This section determines, by PBE calculations in VASP 6.6.1, the strain along [100] under uniaxial stress that brings the uniaxial stress of Zr2HfTiN4 (Pmm2) to -2.9 GPa with a tolerance of 0.5 GPa. Only the settings -1.5, -0.75, +0.75 and +1.5 % are available for these runs.

A first calculation at +0.75 % returns 2.5 GPa.

The value so far is too high. Since more stretching needs more tensile stress, the next setting lies on the side this indicates, and -1.5 % gives -5.2 GPa.

A straight line through the last two runs reaches the target at about -0.83 %. The nearest available setting is -0.75 %, which gives -2.6 GPa.

This falls within tolerance, so the search is complete after three runs.